## YOs2ReSi2 (Cmmm): solving for the pressure at a wanted change in volume per atom

Calculations with optB86b-vdW in VASP were used to find the pressure at which the change in volume per atom of YOs2ReSi2 (Cmmm) is -0.644 %, within 0.090 %. Only 1.5, 3, 4.5 and 6 GPa can be run, and nothing in between.

A first run at 4.5 GPa yields -1.927 %. Below the target, and one run cannot tell which way to move. At 1.5 GPa: -0.666 %. The target was -0.644 %, and this result is within the tolerance, which ends the search.